For Sr2InPd2 (C2/c), the aim is a mean nearest-neighbour distance of 2.8094 Å, within 0.0050 Å, by adjusting the share of Sr replaced by Ca. Each run is calculated with PBEsol in VASP 6.6.1. No settings other than 0, 25, 50, 75 and 100 % were accessible to the calculations.

A first calculation at 25 % gives 2.8890 Å. This is too high, and a single run does not show which way to go, so a second run is made at 50 %. It gives 2.8700 Å. The step moved toward the target without reaching it. Going further, to 100 %, gives 2.8117 Å. With this value inside the tolerance, no further runs are needed.